Using PBE+D3(BJ)+SOC in SIESTA, I searched for the biaxial strain in the (001) plane at which CsI (rock salt) has a band gap of 3.74 eV, within 0.01 eV. The available runs are at -3, -1.5, 0, +1.5 and +3 %, and computing at any other setting was not possible.

At 0 %, the first calculation comes out at 3.71 eV.

The result falls short, but one point can't tell which way to move. At +1.5 %, the second run gives 3.65 eV.

Since the result got worse, the next try is on the opposite side, at -1.5 %, with 3.76 eV.

Since -1.5 % and 0 % are adjacent settings and their results straddle 3.74 eV without either landing within tolerance, there is nothing more to try. The nearest is -1.5 %, giving 3.76 eV. Drawing a straight line between the two gives about -0.9 %.